To find a crystal among 12 point defects in crystals that contain molybdenum whose defect formation energy equals 2.51 eV within 0.10 eV, we calculated the defect formation energy candidate by candidate using PBEsol in GPAW.

The following table gives, for each candidate, the maximum shift of a host atom known from earlier calculations.

```
candidate	crystal structure	defect	max. shift of a host atom (Å)
Cr2MoSi6	C222	Cr-on-Mo antisite, cell of 36 atoms	0.0
MoSi2C3	P3m1	C-on-Si antisite (site 1 of 4), cell of 48 atoms	0.2
GaMoAs	Fmm2	Mo-on-As antisite, +0.8% biaxial strain in the (110) plane, cell of 27 atoms	0.1
WMoC2	Pmm2	C vacancy (next to 4 Mo and 2 W), cell of 31 atoms	0.0
Mo3Ge	Pm-3n	Ge vacancy, cell of 31 atoms	0.1
HfTiMo2N2	Pm	Mo-on-Hf antisite, cell of 24 atoms	0.1
Be2Mo	P6_3/mmc	Mo-on-Be antisite (site 1 of 2), cell of 36 atoms	0.1
MoS2	–	Mo vacancy, sheet, cell of 35 atoms	0.1
W3MoSi6Ge2	Pm	Si vacancy (next to 2 Ge, 3 Si and 5 W), cell of 23 atoms	0.2
MoSi2	P6_222	Mo-on-Si antisite, cell of 27 atoms	0.1
TaNbW5Mo	R3m	W vacancy (next to 1 Mo, 1 Nb, 3 Ta and 9 W), cell of 31 atoms	0.1
Al10WMo	P312	W-on-Al antisite (site 2 of 5), cell of 36 atoms	0.0
```

Among point defects in crystals that contain molybdenum, earlier results indicate that a larger maximum shift of a host atom is mostly accompanied by a higher defect formation energy. This relation was used to select the next candidate. The search started with the Cr-on-Mo antisite in Cr2MoSi6, whose defect formation energy comes out as 0.24 eV. As the value lies below the target, the search continued with the Mo-on-As antisite in GaMoAs, which has a larger maximum shift of a host atom of 0.1 Å and gives 2.48 eV. With agreement within the tolerance, this crystal is the one sought, found after two runs.